At which share of H replaced by I does the Debye temperature of LiH (rock salt) come to 243.4 K, within 10.0 K? This was determined from PBEsol calculations in Quantum ESPRESSO. Within this study, runs can be made at 0, 25, 75 and 100 % and at no other setting.

A first calculation at 0 % results in 1190.4 K. 25 % was tried next, because the first run, made at the end of the range of settings, gave a value that was too high and left candidates on one side only. It gave 397.9 K. Moving further in the same direction, to 75 %, yields 239.1 K. This lies within the tolerance, and the search for 243.4 K ended after three runs. Exactly 243.4 K would follow at approximately 73.6 %, as interpolated between the runs.